Finding the strain along [001] under uniaxial stress that gives Li2TiZnH8 (P-1) a chosen minimum direct gap

For Li2TiZnH8 (P-1), the question is which strain along [001] under uniaxial stress brings the minimum direct gap to 1.25 eV within 0.01 eV. Calculations with PBEsol in GPAW were used to find out. It should be said that runs could only be carried out at -3, -1.5, 0, +1.5 and +3 %, and no intermediate settings were considered.

At 0 %, the first calculation gives 1.18 eV. This is too low, and one run does not show which way to go, so a second run was made at +1.5 %. It gives 1.16 eV.

This moved away from the target, so I went in the opposite direction to -1.5 %, which gives 1.21 eV. A linear estimate based on the last two runs gives about -3.9 %. The nearest available setting is -3 %, and there the result is 1.25 eV. As this falls within the tolerance, no further runs were needed.